Calculations with RPBE in SIESTA 5.4.2 are used to determine the biaxial strain in the (001) plane at which LiLaTiO4 (P4/nmm) attains a minimum direct gap of 2.472 eV, to within 0.005 eV. It should be said that the structures were not relaxed in these calculations but had been relaxed beforehand with PBE. It should be kept in mind that the available settings are restricted to -2.25, -1.5, -0.75 and 0 %, and no calculation can be performed between or beyond them.

The first run, at 0 %, gives 2.417 eV. The search began at an end of the available settings, where the result proved too low. With every remaining option on the opposite side, the natural next step was -0.75 %, and it produced 2.440 eV. A linear estimate from the last two results places the target at about -1.79 %, so the next run is made at -1.5 %, the closest setting available, and gives 2.470 eV. The value is within the tolerance, so the search stops at this point.